Tuning the uniaxial stress of Si3Sn2C5 (Cm) by strain along [010] under uniaxial stress

We searched for the strain along [010] under uniaxial stress that brought the uniaxial stress of Si3Sn2C5 (Cm) to -8.460 GPa, to within 0.800 GPa, using PBE calculations in VASP. Only a fixed set of settings was available for the simulations: -2.4, -1.2, +1.2 and +2.4 %.

The first run, at -1.2 %, gave -4.100 GPa. With the current value too high, the search drew on a basic fact: more stretching needs more tensile stress. Following it, the next run was made at -2.4 % and gave -8.486 GPa. With that, the target of -8.460 GPa was met, and the search stopped. Interpolated from the runs, the setting for exactly -8.460 GPa came out at about -2.39 %.